At which strain along [010] under uniaxial stress does the uniaxial stress of Pt4Si3Ge (Pmc2_1) reach 3.011 GPa, within 0.300 GPa? Calculations with PBE in VASP answer this. Only the settings -2, -1, +1 and +2 % are available for runs.

At −1 %, the first calculation gives −1.591 GPa. The value is too low, and more stretching needs more tensile stress. The next setting is therefore +1 %, with a result of 1.625 GPa. From a straight line through the last two results, the target lies near +1.9 %. At +2 %, the closest available setting, the result is 3.159 GPa. The tolerance is met, which completes the search after three runs.

The complete list of runs, in chronological order, is as follows.

| strain (%) | uniaxial stress (GPa) |
|---|---|
| −1 | −1.591 |
| 1 | 1.625 |
| 2 | 3.159 |